## CdZnS2 (R3m): the thickness of a film with (11-20) faces required for a given electron affinity

The thickness of a film with (11-20) faces at which the electron affinity of CdZnS2 (R3m) reaches 3.969 eV, within 0.010 eV, was determined by calculations with r2SCAN in GPAW 26.7.0. No runs can be made at settings other than 5.9, 7.9, 9.9 and 11.8 Å.

First, a run at 7.9 Å was made, giving 3.877 eV. Too low a value was obtained, and one run does not show which way to go. A second run at 11.8 Å gave 3.971 eV. The tolerance is met by this value, so the search was concluded.